For SrCu5 (P6/mmm), the biaxial strain in the (0001) plane is to be found at which the density comes to 7.81 g/cm³, with a tolerance of 0.01 g/cm³. The runs are done with LDA in VASP. No settings other than -3, -2, -1 and 0 % are accessible for the runs.

First, 0 % is tried. This gives 7.58 g/cm³. Because stretching a crystal usually lowers its density, a value that is too low indicates on which side the next setting should lie. The setting -2 % was taken and yielded 7.73 g/cm³.

A straight line through the last two runs reaches the target at about -3.1 %. The nearest available setting, -3 %, gives 7.81 g/cm³. The target of 7.81 g/cm³ is reached within the tolerance. No further settings were tried.